## Which of the crystals of space group I2_12_12_1 that contain phosphorus reaches a target volume per atom

We search 14 crystals of space group I2_12_12_1 that contain phosphorus for one with a volume per atom of 20.007 Å³ within 0.300 Å³, calculating the volume per atom with r2SCAN in the unnamed plane-wave code for one candidate at a time.

The table below lists the mean atomic mass of each candidate, which is known beforehand.

```json
[
  {"candidate": "CdSnAsP", "mean atomic mass (u)": 84},
  {"candidate": "ZnSiAsP", "mean atomic mass (u)": 50},
  {"candidate": "AlGaAsP", "mean atomic mass (u)": 51},
  {"candidate": "ZnSnBiP", "mean atomic mass (u)": 106},
  {"candidate": "MgPbAsP", "mean atomic mass (u)": 84},
  {"candidate": "InAgPBr", "mean atomic mass (u)": 83},
  {"candidate": "Al3AgAsPTe2", "mean atomic mass (u)": 69},
  {"candidate": "MgGeAsP", "mean atomic mass (u)": 51},
  {"candidate": "CdSiAsP", "mean atomic mass (u)": 62},
  {"candidate": "MgSnAsP", "mean atomic mass (u)": 62},
  {"candidate": "CdAsP", "mean atomic mass (u)": 73},
  {"candidate": "ZnGeSbP", "mean atomic mass (u)": 73},
  {"candidate": "GaInAsP", "mean atomic mass (u)": 73},
  {"candidate": "ZnSnAsP", "mean atomic mass (u)": 72}
]
```

Earlier results for crystals of space group I2_12_12_1 that contain phosphorus show that those with a higher mean atomic mass mostly have a larger volume per atom, and this trend guides the choice among the candidates.

1. A first calculation for ZnGeSbP gives 23.931 Å³.
2. Being above the target, this points to a crystal with a lower mean atomic mass, and ZnSiAsP, at 50 u, yields 20.141 Å³.

With this result, the search finds the crystal that matches the target of 20.007 Å³.